Finding a target density among crystals of space group C2 that contain sulfur

The runs below search 10 crystals of space group C2 that contain sulfur for one whose density is 6.15 g/cm³, allowing 0.20 g/cm³ either way. Each run covers one candidate and uses MACE-MPA-0+D3(BJ) in MACE. The following table shows the mean atomic mass of all candidates, known in advance.

```
candidate    mean atomic mass (u)
P4S3O3                       26.8
Lu4SO5                       81.2
Bi4S3O3                      98.0
Al2Au2SeS3                   77.9
Zr2HfTiS4O4                  50.1
Na2Al2SeS3                   34.4
TiZnAs2S8                    43.3
Hg3TeS2                     132.2
As4S3O3                      44.4
Sb4S3O3                      63.1
```

Within crystals of space group C2 that contain sulfur, previous results show a link between the two properties: a higher mean atomic mass mostly means a higher density. The next candidate is chosen with this in mind.

1. As4S3O3 is calculated first, with a result of 3.58 g/cm³.
2. The last result is too low, so a crystal with a higher mean atomic mass is next: Al2Au2SeS3, whose mean atomic mass is 77.9 u. It gives 6.14 g/cm³.

This is the crystal that was looked for, found after two runs.